We looked for the strain along [0001] under uniaxial stress at which the density of AgBiSe2 (R-3m) comes to 7.680 g/cm³, allowing a tolerance of 0.006 g/cm³. Each run used PBE in CP2K 2026.2. Calculations are available only at the following settings: -1.5, 0, +1.5 and +3 %.

Starting from +3 %, the first result is 7.635 g/cm³. The value so far is too low. Since stretching a crystal usually lowers its density, the next setting to try is 0 %, which gives 7.720 g/cm³. A straight-line estimate through the last two runs lands at about +1.4 %. Since +1.5 % is the nearest available setting, that was run next, giving 7.677 g/cm³. This is within the tolerance of the target, so the search stops here after three runs.